One of 16 crystals of space group Pnma is wanted whose net spin moment per atom is 1.86 μB within 0.09 μB. The net spin moment per atom comes from PBE+U runs in VASP 6.6.1, one crystal per run. Previous calculations provide the volume per atom for each candidate, shown in the table.

| candidate | volume per atom (Å³) |
|---|---|
| EuLu2Se4 | 26.8 |
| GdGaPd2 | 19.0 |
| VSO4F | 12.9 |
| SrCoGeO4 | 14.5 |
| VWO5 | 16.8 |
| KVMnO4 | 14.5 |
| Gd3NiGe2 | 23.2 |
| RbFeCu2O3 | 17.3 |
| GdGaCo | 21.1 |
| CoCuAgO2 | 12.9 |
| MnAlFeO4 | 11.2 |
| GdAlPd2 | 19.0 |
| LiMnCuO2 | 11.3 |
| GdCo2Ge | 16.2 |
| SrInNiO4 | 16.4 |
| ScCrO3 | 10.4 |

Earlier results for crystals of space group Pnma show that those with a larger volume per atom mostly have a larger net spin moment per atom. This guides the choice of candidates.

The calculation for SrInNiO4, the first candidate, yields 0.00 μB. Below the target. Next is Gd3NiGe2, whose volume per atom is larger at 23.2 Å³, with a result of 3.71 μB. The value exceeds the target, so the next candidate has a smaller volume per atom. VWO5, at 16.8 Å³, gives 0.14 μB. The result is below the target. We move to a larger volume per atom and take GdGaCo (21.1 Å³), which gives 2.36 μB. Above the target. Next is GdGaPd2, whose volume per atom is smaller at 19.0 Å³, with a result of 1.81 μB. GdGaPd2 reaches 1.81 μB, close enough to 1.86 μB, and the search ends after five runs.